**Screening films with (10-10) faces by electron affinity**

Looking for an electron affinity of 3.467 eV within 0.100 eV among 14 films with (10-10) faces, calculating one candidate at a time with HSE06@PBE in GPAW 26.7.0. The structures used here were relaxed with PBE first.

Below is the band gap per candidate, as found in earlier calculations.

```
candidate,crystal structure,film,band gap (eV)
GeC(10-10),wurtzite,"14.1 Å, H-capped",3.40
GaP(10-10),wurtzite,13.4 Å,2.07
Ga3InN4(10-10),–,"11 Å, In at the surface",1.39
MgZnSe2(10-10),P6_3mc,10.8 Å,2.66
AlIn5N6(10-10),P31m,10.5 Å,1.34
Na2LiF3(10-10),P-3m1,8.2 Å,7.25
CaLiAs(10-10),P-62m,18.6 Å,1.46
Rb2SnF6(10-10),P-3m1,10.7 Å,7.64
K2PtF6(10-10),P-3m1,5.1 Å,4.56
HgSe(10-10),P3_221,12.4 Å,2.11
In2AsN(10-10),–,"8 Å, N at the surface",0.58
AlGa5N6(10-10),P31m,4.8 Å,2.49
Ga5InAs3P3(10-10),P31m,18.1 Å,1.59
NaInO2(10-10),R-3m,5.7 Å,2.09
```

The choice is guided by earlier results for films with (10-10) faces, where a larger band gap mostly came with a smaller electron affinity. First candidate: HgSe(10-10), with an electron affinity of 4.260 eV. Since the value exceeds the target, the next candidate is MgZnSe2(10-10), whose band gap is larger at 2.66 eV. Its result is 3.790 eV. A straight line through the last two results puts the target at a band gap of about 3.04 eV. Of those left, GeC(10-10) (3.40 eV) is closest, and it gives 1.453 eV. Wrapping up the search here. None of the candidates we haven't tried has a band gap between 2.66 eV and 3.40 eV, which is where the results so far and the guiding rule say the wanted crystal should be. MgZnSe2(10-10) came closest with 3.790 eV.